## Target longitudinal speed of sound: a search over crystals of space group P4/mmm

Calculations with MACE-MPA-0 in MACE 0.3.16 are run on 12 crystals of space group P4/mmm, one after the other, until one has a longitudinal speed of sound of 5.246 km/s within 0.100 km/s. Earlier calculations give the volume per atom for each candidate. These values are listed below.

```
candidate  volume per atom (Å³)
TaNbRu2                    16.2
GdPtSn2                    22.6
ZrInN2                     12.8
CuPdIr4                    16.9
Ba2GaSbO6                  13.9
BaHfAl2O6                  10.8
Ti2NiMo                    14.8
NbCo2Rh                    13.1
KYTi2O6                    11.8
Sr2ZrHfO6                  14.5
InNi6Sn                    13.0
BaCaHf2O6                  14.3
```

The choice is guided by earlier results for crystals of space group P4/mmm. In these, the longitudinal speed of sound is mostly lower where the volume per atom is larger.

The search begins with ZrInN2. The calculated longitudinal speed of sound is 5.950 km/s. To bring the value down, a crystal with a larger volume per atom is chosen. This is Sr2ZrHfO6 (14.5 Å³), which gives 6.771 km/s. The result for Sr2ZrHfO6 moved away from the target, against the rule of thumb. The volume per atom is not all that counts. The search continues. To bring the value down, a crystal with a larger volume per atom is chosen. This is CuPdIr4 (16.9 Å³), which gives 4.242 km/s. From a straight line through the last two points, the target lies near a volume per atom of 15.9 Å³. We take TaNbRu2, at 16.2 Å³, and get 4.873 km/s. This is too low. A crystal with a smaller volume per atom is next: Ti2NiMo, with 14.8 Å³. It gives 5.268 km/s. That is within the tolerance, so this crystal is the one sought. The search took five runs.